Calculations with r2SCAN in GPAW 26.7.0 locate the biaxial strain in the (001) plane that brings the mean nearest-neighbour distance of K2Au3 (Immm) to 3.0309 Å, within 0.0030 Å. Results are available solely for 0, +1.2, +2.4 and +3.6 %.

The first run, at +3.6 %, gives 3.0492 Å. The value so far is too high. Since stretching a crystal usually moves its atoms apart, the next run uses +2.4 %, which gives 3.0314 Å. As this lies within the tolerance, no further runs are needed. The search took two runs.